We ask at which shear strain between [001] and [110] the band gap of BaTiO3 (cubic perovskite) reaches 3.69 eV, within 0.01 eV, and answer this with PBEsol0 calculations in VASP. The geometries were taken from an earlier relaxation with PBE. Calculations are available only at the following settings: 0, +1.12, +2.25 and +3.38 %.

A first calculation at +3.38 % gives a value of 3.65 eV. A value that is too low at the very end of the range leaves only one direction open. The search accordingly moves to +2.25 %, where the result is 3.69 eV. The value falls within the tolerance, and the search stops here, having used two runs.